**Search over share of Zn replaced by Cd for a target mean nearest-neighbour distance in MgZnTe2 (P3m1)**

At what share of Zn replaced by Cd does the mean nearest-neighbour distance of MgZnTe2 (P3m1) come to 2.714 Å, within 0.006 Å? To answer this, we ran calculations with PBEsol in VASP at a sequence of settings. Our runs are restricted to 0, 33.3, 66.7 and 100 %, which means any answer must come from among these points.

The search opened with a run at 33.3 %, which gave 2.696 Å. The result lay too low. To learn which way to move, we ran a second calculation at 100 %, giving 2.796 Å. The target therefore lies between the results at 33.3 % and 100 %, so we ran next at 66.7 %, which lies between them, and obtained 2.724 Å. The settings 33.3 % and 66.7 % are neighbours, and the target of 2.714 Å lies between their results, yet both miss it by more than the tolerance allows. The closest result came from 66.7 %, at 2.724 Å, and a linear interpolation suggests the target would be reached at about 55 %.